# Search among films with (110) faces for a given density of states near the Fermi level

A density of states near the Fermi level of 0.484 states/eV per atom, with a tolerance of 0.030 states/eV per atom, is to be found among 11 films with (110) faces. Each candidate is calculated separately with PBE in VASP. From earlier calculations, mean nearest-neighbour distance is available for every candidate and is given in the table below.

| candidate | crystal structure | film | mean nearest-neighbour distance (Å) |
|---|---|---|---|
| MnFeNi4Si2(110) | – | 8 Å, Fe at the surface | 2.42 |
| AlNi2Sb(110) | Pmm2 | 7.2 Å | 2.45 |
| WMo(110) | P4/mmm | 6.7 Å | 2.68 |
| Pd2BC2(110) | I4/mmm | 8.2 Å | 1.71 |
| Ni2HgSi(110) | P4/mmm | 4.0 Å | 2.47 |
| Ni2SiGe(110) | Pmm2 | 11.4 Å | 2.35 |
| Ni2AuIr(110) | Pmmm | 4.3 Å | 2.55 |
| MoSiGe(110) | I4mm | 7.0 Å | 2.58 |
| LuAu(110) | CsCl type | 5.0 Å | 2.90 |
| Zr2HfN3(110) | I4/mmm | 4.6 Å | 2.21 |
| IrRu(110) | P4/mmm | 11.4 Å | 2.63 |

Among films with (110) faces, mean nearest-neighbour distance and density of states near the Fermi level mostly rise together according to earlier results. This trend was used to pick the next candidate.

MnFeNi4Si2(110) was calculated first and gives 0.853 states/eV per atom. To bring the result down, Zr2HfN3(110) was tried, having a smaller mean nearest-neighbour distance of 2.21 Å. It gives 0.471 states/eV per atom. With the target of 0.484 states/eV per atom matched within tolerance, the search ends at this crystal after two runs.